The target is a maximum zone-centre phonon frequency without LO shift of 294.64 cm⁻¹, within 20.00 cm⁻¹. The candidates are 10 crystals of four elements. They are calculated one after the other with PBE in VASP.

For each candidate, the mean nearest-neighbour distance is known from earlier calculations. The table shows these values.

```
candidate	structure	mean nearest-neighbour distance (Å)
Sr3CaPtO6	R-3c	2.23
BaTiSO2	Pm	2.12
TaPb2BiO6	R-3	2.17
Fe2SnPbO6	R3	2.02
LiMgCdPd	F-43m	2.82
ZnCdHgTe3	Cm	2.74
Zr2HfTiO8	Cmmm	2.04
Al2In3Sb3As2	R3m	2.68
BaSrMg4P4	P-3m1	2.75
LaBeSbO	P4/nmm	2.47
```

Among crystals of four elements, those with a larger mean nearest-neighbour distance mostly have a lower maximum zone-centre phonon frequency without LO shift. We use this trend to choose the next candidate. Sr3CaPtO6 is calculated first and gives 564.33 cm⁻¹. Above target. We move to a larger mean nearest-neighbour distance and calculate Al2In3Sb3As2, at 2.68 Å. This gives 318.61 cm⁻¹. The last two results, joined by a straight line, suggest a mean nearest-neighbour distance of about 2.72 Å. Next is ZnCdHgTe3, whose mean nearest-neighbour distance of 2.74 Å comes nearest. It gives 161.68 cm⁻¹. The search ends without a match. The results so far and the search rule place the wanted mean nearest-neighbour distance between 2.68 Å and 2.74 Å. None of the untried candidates falls in that range. The closest result was 318.61 cm⁻¹, for Al2In3Sb3As2.